## The isotopically pure lattice thermal conductivity at 300 K of TiSiC2 (P3m1) as a function of the strain along [0001] under uniaxial stress

For TiSiC2 (P3m1), the isotopically pure lattice thermal conductivity at 300 K depends on the strain along [0001] under uniaxial stress. The aim is an isotopically pure lattice thermal conductivity at 300 K of 67.1 W/(m K), within 2.0 W/(m K). We calculate it with PET-OMAD-S in UPET 0.3.1. Runs are possible at -2, -1, +1 and +2 %, and at no other setting.

The first run, at +1 %, gives 92.2 W/(m K). The value is too high, but one run gives no direction. A further run at -1 % is needed. It yields 78.5 W/(m K). A straight line through the last two runs reaches the target at about -2.7 %. The nearest available setting is -2 %. It gives 65.8 W/(m K). This is within the tolerance. No further run is needed.